# Search over biaxial strain in the (0001) plane for a set in-plane stress in AlGaAsP (P3m1)

Aim: find the biaxial strain in the (0001) plane at which AlGaAsP (P3m1) has an in-plane stress of -1.4 GPa, within 0.1 GPa. The runs use GFN1-xTB in tblite 0.8.0. Only -1, -0.5, +0.5 and +1 % are on offer as run settings.

First run at +0.5 %: 0.7 GPa. Because more stretching needs more tensile stress, and the current value is too high, -0.5 % is the setting to try next. It gives -0.7 GPa. Drawing a straight line through the last two points puts the target near -1.00 %. We run the nearest available setting, -1 %, and get -1.4 GPa. That is near enough to -1.4 GPa. Search finished after three runs.